At which thickness of a film with (11-20) faces does Zn2Cd2TeS3 (P3m1) have an ionisation energy of 5.2 eV, within 0.1 eV? To be answered by PBEsol calculations in VASP. Runs are available only at 4, 6.1, 8.1 and 10.1 Å.

The first calculation, at 4 Å, gives 6.0 eV. Result of the first run is above the target. That run already sat at the limit of the range, so the search can only move one way. 8.1 Å gives 5.4 eV. Continue further, to 10.1 Å: 5.2 eV. That meets the tolerance. No further runs needed.